**Screening films with (11-20) faces for a given surface energy**

I went looking among 11 films with (11-20) faces for one with a surface energy of 1.0 J/m² (tolerance 0.1 J/m²), running Quantum ESPRESSO with LDA on one candidate after another.

For each candidate, the mean nearest-neighbour distance is known from calculations done before:

```json
[
  {"candidate": "BaSi2(11-20)", "crystal structure": "P6/mmm", "film": "10.2 Å", "mean nearest-neighbour distance (Å)": 2.700},
  {"candidate": "Al3In2As3P2(11-20)", "crystal structure": "R3m", "film": "4.0 Å", "mean nearest-neighbour distance (Å)": 2.385},
  {"candidate": "LiNbO3(11-20)", "crystal structure": "R3c", "film": "7.6 Å", "mean nearest-neighbour distance (Å)": 1.871},
  {"candidate": "PdSb(11-20)", "crystal structure": "NiAs type", "film": "8.1 Å", "mean nearest-neighbour distance (Å)": 2.640},
  {"candidate": "MgZn3CdS5(11-20)", "crystal structure": "R3m", "film": "5.8 Å", "mean nearest-neighbour distance (Å)": 2.279},
  {"candidate": "SrPtAs(11-20)", "crystal structure": "P6_3/mmc", "film": "6.3 Å", "mean nearest-neighbour distance (Å)": 2.636},
  {"candidate": "InGaZnO4(11-20)", "crystal structure": "R3m", "film": "8.2 Å", "mean nearest-neighbour distance (Å)": 1.924},
  {"candidate": "ScAlO3(11-20)", "crystal structure": "R3c", "film": "5.0 Å", "mean nearest-neighbour distance (Å)": 1.860},
  {"candidate": "LiGaO2(11-20)", "crystal structure": "R-3m", "film": "5.8 Å", "mean nearest-neighbour distance (Å)": 1.887},
  {"candidate": "Ti2CN(11-20)", "crystal structure": "R-3m", "film": "8.9 Å", "mean nearest-neighbour distance (Å)": 2.034},
  {"candidate": "NaNbO3(11-20)", "crystal structure": "R3c", "film": "10.8 Å", "mean nearest-neighbour distance (Å)": 1.954}
]
```

I chose with one rule in mind: for films with (11-20) faces, earlier results show the mean nearest-neighbour distance and the surface energy mostly move in opposite directions, so a larger mean nearest-neighbour distance points to a lower surface energy.

The first candidate was InGaZnO4(11-20). Its surface energy is 1.3 J/m². That was too high. I tried Ti2CN(11-20) next, with a mean nearest-neighbour distance of 2.034 Å, which is larger, and found 3.8 J/m². The result for Ti2CN(11-20) moved away from the target, against the rule of thumb, so the mean nearest-neighbour distance clearly isn't all that counts. I carried on with the search. To bring the value down toward the target, we try a larger mean nearest-neighbour distance. BaSi2(11-20), at 2.700 Å, gives 0.6 J/m². Joining the last two results with a straight line, I expected the target at a mean nearest-neighbour distance of roughly 2.617 Å. So I took SrPtAs(11-20) (2.636 Å) and got 1.2 J/m². From a linear estimate based on the last two results, the target should be near a mean nearest-neighbour distance of 2.657 Å. The closest remaining candidate is PdSb(11-20), at 2.640 Å, which gave 1.0 J/m². So this is the crystal I was looking for, and I stopped after five runs.